We search 11 crystals of two elements for a refractive index at 589 nm with excitons of 1.80, within 0.03, calculating one candidate after another with HSE06+BSE as implemented in VASP. The structures used here come from a prior relaxation with PBEsol. The candidates and their known mean atomic mass are as follows.

| candidate | mean atomic mass (u) |
|---|---|
| SiO2 (P3_221) | 20.03 |
| Ta2O5 (Cmmm) | 63.13 |
| GeO2 (rutile) | 34.88 |
| ZrO2 (P4_2/nmc) | 41.07 |
| SiO2 (rutile) | 20.03 |
| HfO2 (P4_2/nmc) | 70.16 |
| SiO2 (C222_1) | 20.03 |
| SiO2 (P4_12_12) | 20.03 |
| SiO2 (I-42d) | 20.03 |
| SiO2 (fluorite) | 20.03 |
| Lu2O3 (P-3m1) | 79.59 |

Earlier work on crystals of two elements suggests a helpful rule for them: where the mean atomic mass is higher, the refractive index at 589 nm with excitons is mostly higher as well. This guides the choice.

Our first calculation, for Lu2O3, yields 2.14. Since the result is above the target, the next candidate should have a lower mean atomic mass. We pick HfO2 (70.16 u), which gives 2.23. Against the rule of thumb, the result for HfO2 moved away from the target, so the mean atomic mass is clearly not all that counts. The search continues. Since the result is above the target, the next candidate should have a lower mean atomic mass. We pick ZrO2 (41.07 u), which gives 2.32. The outcome for ZrO2 runs against the rule of thumb, so the mean atomic mass cannot be all that matters. We proceed with the remaining candidates. With the result above the target, we try SiO2 (rutile), whose mean atomic mass of 20.03 u is lower. Its result is 1.78. That makes it the crystal the search was after, and it ends after four runs.